For AlGaAsN (P3m1), the biaxial strain in the (0001) plane is changed until the volume per atom comes to 16.092 Å³, within 0.030 Å³. Method: PBEsol. Program: Quantum ESPRESSO. Runs are available only at -2.4, -1.6, -0.8 and 0 %.

The first run is at 0 %. It gives 16.474 Å³.

The value is too high, and stretching a crystal usually gives it more volume. So −1.6 % comes next. It gives 16.079 Å³.

This meets the target of 16.092 Å³. No further runs.